Calculations with PET-OMat-S in UPET 0.3.1, carried out for one candidate at a time, are used to find which of 9 crystals of space group Cm has a Young's modulus of 39.8 GPa within 6.0 GPa.

Each candidate's mean nearest-neighbour distance has been determined in earlier calculations. The values are as follows.

```
candidate	mean nearest-neighbour distance (Å)
Al4In2As3P3	2.4487
Mg5Se2S3	2.4917
ScAlIn2N4	2.0214
AlB3AsN3	1.5915
ZnCd2Hg3Te3S3	2.5698
Si5Ge5SnC	2.2677
Co3SiSn3	2.4176
ScGa5N6	1.9749
Sc2Sn2Se5	2.7258
```

The choice of candidates rests on a trend seen in earlier results for crystals of space group Cm, where a larger mean nearest-neighbour distance mostly comes with a lower Young's modulus.

The search begins with Co3SiSn3, whose Young's modulus comes out as 106.4 GPa.

This is too high, so a crystal with a larger mean nearest-neighbour distance is taken next: ZnCd2Hg3Te3S3, whose mean nearest-neighbour distance is 2.5698 Å. It gives 40.3 GPa.

The result matches the target of 39.8 GPa within the tolerance, so this is the crystal that was looked for.